A target minimum optical phonon frequency among crystals of space group P3m1

Using PET-OMat-S in UPET, we calculate the minimum optical phonon frequency of 9 crystals of space group P3m1 one at a time until one reaches 124.8 cm⁻¹, within 4.0 cm⁻¹. Each candidate has already had its bulk modulus calculated, and these earlier results are summarised below.

| candidate | bulk modulus (GPa) |
|---|---|
| ZrHfCN | 229 |
| InAu2SnSb | 59 |
| CoNiRu2 | 229 |
| CoCuSe2 | 57 |
| MnCdTe2 | 36 |
| ZrHf2C2N | 236 |
| Al3Ga3BiAs5 | 56 |
| Cd6TeSeS4 | 47 |
| Mg4TiSiO8 | 105 |

Among crystals of space group P3m1, a higher bulk modulus has mostly gone together with a higher minimum optical phonon frequency in earlier results. This trend, which we apply only within crystals of space group P3m1, guides our choice.

The first candidate is ZrHfCN, whose minimum optical phonon frequency comes out at 159.6 cm⁻¹. That is too high, so the next candidate should have a lower bulk modulus: Mg4TiSiO8, with 105 GPa, which gives 124.4 cm⁻¹. This is the crystal we were looking for, so the search ends here after two runs.